For Ni2PtRuGe4 (Pm), runs with LDA in VASP were used to locate the biaxial strain in the (010) plane that gives a density of states near the Fermi level of 0.324 states/eV per atom ± 0.005 states/eV per atom. Calculations are available only at the following settings: -0.75, 0, +0.75 and +1.5 %.

The run at 0 %, the first of the series, gives 0.357 states/eV per atom. This is above the target. Since one run does not show which direction to take, a second run is made at +0.75 %, giving 0.325 states/eV per atom. The search therefore ends, having required two runs in total.